To find the pressure at which FeNi4Ru3 (R-3m) has a lattice parameter c of 12.52 Å (within 0.01 Å), I ran PBE calculations in GPAW. We can run the calculations at 0, 2.5, 5 and 7.5 GPa and at no other setting.

Starting at 2.5 GPa, the result is 12.62 Å. So far the value is too high. The next setting follows from the fact that pressure usually shortens the lattice parameters, which points to 7.5 GPa. Its result is 12.52 Å. That result is within the tolerance of the target, which ends the search.